The formation energy is calculated with PBEsol in CP2K for one candidate at a time, until one of 16 crystals that contain ruthenium gives -1.4481 eV/atom within 0.1000 eV/atom. Values of mean nearest-neighbour distance already calculated for the candidates are collected in the following table.

```
candidate     structure  mean nearest-neighbour distance (Å)
NiRuSi2            P2_1                                2.374
Ni2IrRuSi4           Pm                                2.346
Ca2TiRuO6          I4/m                                2.041
Ru9Re             P-6m2                                2.644
Ru3Si2            P-6m2                                2.421
NbRu3O8            Cmmm                                1.960
Sr2ZrRuO6          I4/m                                2.123
RuSi        zinc blende                                2.290
NbRu3        Cu3Au type                                2.736
PtRu3              Immm                                2.562
AlNiRuW           F-43m                                2.582
CoRu3              Pmm2                                2.569
RuMo2N3           P-6m2                                2.124
TaCo3Ru3W          P4mm                                2.574
La2TiRuO6        P4/mmm                                2.096
RhRu3              Pmm2                                2.639
```

For crystals that contain ruthenium, earlier calculations indicate that the formation energy is mostly higher where the mean nearest-neighbour distance is larger. Candidates are selected with this in mind.

For TaCo3Ru3W, the first candidate, the formation energy comes out as -0.1217 eV/atom. This is too high, so a crystal with a smaller mean nearest-neighbour distance is taken next: RuSi, with 2.290 Å. It gives 0.3918 eV/atom. Contrary to the rule of thumb, RuSi lies further from the target, which shows that the mean nearest-neighbour distance alone does not decide. The search goes on. Since the value is too high, NbRu3O8 is calculated next for its smaller mean nearest-neighbour distance of 1.960 Å. The result is -1.5045 eV/atom. This crystal is therefore the one that was sought, and the search ends.